### Finding the pressure at which HfNiSi2 (Pmma) reaches a chosen mean nearest-neighbour distance

For HfNiSi2 (Pmma), the question is what pressure gives a mean nearest-neighbour distance of 2.420 Å, within 0.002 Å. Runs at different settings were calculated in GPAW 26.7.0 with PBE. No settings other than 0, 3, 6 and 12 GPa can be used in the calculations.

Starting at 6 GPa, the calculated value is 2.431 Å. At this stage the value is too high. Since pressure usually brings the atoms closer together, the search moved to 12 GPa, and the calculation there gave 2.419 Å. This is within the tolerance of the target, so the search ends here. If the runs are interpolated, the setting for exactly 2.420 Å comes out as about 11.50 GPa.